We searched for the thickness of a film with (110) faces that gave Si2N2O (Cmc2_1) an electron affinity of 2.989 eV, within 0.006 eV. The calculations used PBE+D2 in Quantum ESPRESSO. Before these calculations, the structures were relaxed with PBE. Runs were possible only at 4.7, 9.4, 14.2 and 18.9 Å.

First we tried 14.2 Å. That gave 3.008 eV. This was too high. With one run only, the direction was unknown. A run at 4.7 Å gave 3.438 eV. We had gone the wrong way. We turned back and ran at 18.9 Å. It gave 2.992 eV. The target was 2.989 eV, and this result fell within the tolerance. The search ended.